Calculations with PBEsol in VASP are used to answer one question: at which strain along [100] under uniaxial stress does CaGa2S4 (Cccm) reach a mean nearest-neighbour distance of 2.3623 Å, within 0.0006 Å? Not every setting can be computed. The runs are limited to -1.5, -0.75, 0, +0.75 and +1.5 %.

Our first run is at 0 %. It yields 2.3677 Å.

Here the result is too high. Since stretching a crystal usually moves its atoms apart, we can tell where to look rather than guess. The next run uses -0.75 %, and it yields 2.3642 Å.

A linear estimate from the last two runs puts the target at about -1.16 %. The closest setting we can use is -1.5 %, and it gives 2.3610 Å.

The settings -1.5 % and -0.75 % are neighbours, and the target of 2.3623 Å lies between their results. Neither result is within the tolerance, though. The closest is -1.5 %, with 2.3610 Å. A straight line between the two results reaches the target at about -1.20 %.